Finding the biaxial strain in the (001) plane that gives HfTiO4 (P-42_1m) the wanted volume per atom

Our question is this: which biaxial strain in the (001) plane brings the volume per atom of HfTiO4 (P-42_1m) to 11.8 Å³, to within 0.1 Å³? To find out, we run calculations with PBEsol in the unnamed plane-wave code. We can only run the calculations at the following settings: -1.2, 0, +1.2 and +2.4 %. Values in between are not available.

The calculation at 0 % comes first and gives 11.4 Å³. So far the value is too low. Here some physics helps: stretching a crystal usually gives it more volume. Following that, we try +1.2 % and get 11.6 Å³. The linear estimate from the last two runs is about +2.4 %. The closest setting we can use is +2.4 %, which gives 11.8 Å³. We have hit the target of 11.8 Å³ closely enough, so no more runs are needed. In total the search took three runs.